**A target minimum direct gap among crystals that contain titanium**

Goal: a minimum direct gap of 3.004 eV (tolerance 0.200 eV) among 16 crystals that contain titanium. Method: HSEsol in VASP, one candidate per run. I took the structures from an earlier relaxation at the r2SCAN level. The candidates and their known mean atomic mass are as follows.

```
candidate            mean atomic mass (u)
Ba2TiSnO6 (Fm-3m)                      54
PbTiO3 (I4/m)                          61
Ca2TiSnO6 (Fm-3m)                      34
TiSiC2 (P3m1)                          25
Ti2SnPb3O9 (P4/mmm)                    65
Sr2TiSnO6 (I4/m)                       44
ZrHf2TiO8 (Cmmm)                       52
BaTiPb2O6 (P4mm)                       70
HfTi7O16 (P1)                          32
NaTi2BiO6 (R3)                         42
Lu4Ti3O12 (R-3)                        54
HfTiSn2S8 (C2/m)                       60
TiO2 (Pnma)                            27
TiGe2SnO6 (Fm-3m)                      41
TiRuBi2O6 (R-3m)                       66
Sr2TiSnO6 (Fm-3m)                      44
```

I guide the choice by a trend seen in earlier results for crystals that contain titanium: those with a higher mean atomic mass mostly have a smaller minimum direct gap.

I started with TiRuBi2O6 and obtained 0.636 eV. Since the value falls short of the target, I took TiGe2SnO6, whose mean atomic mass is lower at 41 u. The result was 3.067 eV. With this result inside the tolerance, I have found the crystal, after two runs.